The aim is to find the pressure at which SeC (Pnma) has a minimum direct gap of 2.239 eV within 0.030 eV, using r2SCAN+D3(BJ) calculations in GPAW. Runs are available only at 0, 0.5, 1 and 1.5 GPa.

A first calculation at 0 GPa yields 2.640 eV. With the first run at an end of the range and its result too high, the remaining candidates lie on one side. 1 GPa is run next and gives 2.226 eV. The value falls inside the tolerance, and the search ends here.